This section searches 12 films that contain strontium for an ionisation energy of 5.577 eV, within 0.100 eV. Calculations are done individually with GPAW 26.7.0, using HSE06@PBE. The calculations were performed on structures previously relaxed with r2SCAN. Values of band gap for each candidate, from earlier calculations, are listed below.

```
candidate       crystal structure                     film  band gap (eV)
SrGaSiH(11-20)               P3m1                    8.4 Å          1.066
Sr2PdO3(001)                 Immm                   19.1 Å          1.954
SrSO3(010)                 P2_1/m                    7.9 Å          5.198
BaSrF4(100)                P4/nmm                    6.3 Å          7.141
BaSrTe2(001)                    –  13 Å, Ba at the surface          2.339
SrS(110)                rock salt                   16.9 Å          3.167
SrCaTe2(110)               P4/mmm                   12.9 Å          2.677
SrCaZn4P4(010)               C2/m                    8.0 Å          2.039
SrAgSF(100)                P4/nmm                    4.0 Å          2.271
Sr2MgWO6(100)                I4/m                    8.2 Å          3.714
SrCaOsH6(110)               F-43m                    5.2 Å          3.154
SrC2(110)                  I4/mmm                    5.8 Å          3.263
```

Earlier results for films that contain strontium show that those with a larger band gap mostly have a higher ionisation energy. This guides the choice of candidates. First run: SrSO3(010), with an ionisation energy of 6.609 eV. Too high. Moving to a smaller band gap, the next run is Sr2MgWO6(100) (band gap 3.714 eV), with a result of 6.565 eV. Since the value is above the target, SrAgSF(100) is chosen next for its smaller band gap of 2.271 eV. It yields 5.382 eV. From a straight line through the two most recent results, the target lies at a band gap of about 2.509 eV. The next run is therefore SrCaTe2(110) (band gap 2.677 eV), giving 5.035 eV. Contrary to expectation, SrCaTe2(110) lies further from the target. Factors other than the band gap evidently matter, and the search goes on. Since the value is below the target, SrS(110) is chosen next for its larger band gap of 3.167 eV. It yields 4.830 eV. With SrS(110) the deviation increased, against the expected trend. The band gap alone does not account for the result, so further runs follow. Since the value is below the target, SrC2(110) is chosen next for its larger band gap of 3.263 eV. It yields 5.535 eV. This meets the target of 5.577 eV, so the search ends with this crystal after six runs.